Finding the share of N replaced by P that gives TiTaN2 (P4/mmm) a target volume per atom

I look for the share of N replaced by P at which the volume per atom of TiTaN2 (P4/mmm) comes to 11.6 Å³, within 0.3 Å³, using SevenNet-0 in SevenNet 0.13.0. I could only run the calculations at 0, 25, 50, 75 and 100 %.

I start at 0 %, which gives 10.3 Å³.

The first run uses the setting at one end of the range and gives a value that is too low. Only settings on one side remain, so 25 % comes next. It gives 11.6 Å³.

That is close enough to the target of 11.6 Å³, and the search ends here.